We look for the biaxial strain in the (100) plane that brings the volume per atom of GaInCu2O4 (Pnnm) to 13.130 Å³, within 0.020 Å³, calculating each setting with PBE in VASP 6.6.1. The settings available for the runs are -1, 0, +1 and +2 %, and no others.

The search opens with a run at 0 %, which gives 12.819 Å³. The current value is too low. From physics, stretching a crystal usually gives it more volume. That points us to +2 %, and the run gives 13.116 Å³. The result matches the target within the tolerance, so we stop here.